**Searching crystals that contain tantalum for a chosen formation energy**

To find which of 14 crystals that contain tantalum reaches a formation energy of -0.70 eV/atom, to within 0.05 eV/atom, the candidates go through PBE+D3(BJ) calculations in the unnamed code one at a time.

The table shows the volume per atom for every candidate, taken from earlier calculations.

| candidate | structure | volume per atom (Å³) |
|---|---|---|
| TaNbSeO3 | P31m | 14.2 |
| Ta3RuSeS7 | P3m1 | 18.1 |
| TaSnSe2S2 | Pm | 23.0 |
| TaMo3Se2S6 | Imm2 | 18.2 |
| TaMoTe2Se2 | P-6m2 | 22.4 |
| TaSbCl8 | P2/m | 26.9 |
| Ta2WMoS8 | Cm | 18.1 |
| TaSnTe2S2 | P-6m2 | 23.3 |
| TaW2SnSe3S5 | P3m1 | 19.8 |
| HfTaSi2O8 | C2/m | 12.4 |
| HfTaTe2Se2 | Cm | 24.7 |
| Ta2SeO3 | P3m1 | 14.3 |
| HfTaSeS3 | P3m1 | 20.6 |
| TaReS4 | P-6m2 | 17.9 |

A pattern from earlier results for crystals that contain tantalum helps here: those whose volume per atom is larger mostly have a formation energy that is higher.

The search starts with TaSnTe2S2, whose formation energy turns out to be -0.56 eV/atom. That is too high, so the next candidate should have a smaller volume per atom: TaSnSe2S2, at 23.0 Å³. It gives -0.67 eV/atom. That matches the target of -0.70 eV/atom within the tolerance, so the search ends with this crystal.